# The volume per atom of GaCuSeO (P3m1) as a function of the pressure

For GaCuSeO (P3m1), the goal is a volume per atom of 15.083 Å³ within 0.080 Å³, and PBEsol calculations in VASP 6.6.1 are used to find the pressure that achieves it. Because the runs could be performed only at 0, 2.5, 5, 7.5 and 10 GPa, the search for the wanted value is restricted to these settings.

The first run, at 0 GPa, gives 16.656 Å³. The value so far was too high. Because pressure lowers the volume per atom, the next run used 2.5 GPa, which gave 16.162 Å³.

From the last two runs, a linear estimate puts the target at roughly 8.0 GPa. At 7.5 GPa, the closest setting available, the result is 15.366 Å³. Drawing a straight line through the last two results places the target near 9.3 GPa. The run at 10 GPa, the nearest possible setting, gives 15.041 Å³. This meets the target of 15.083 Å³ within the tolerance, and the search stops.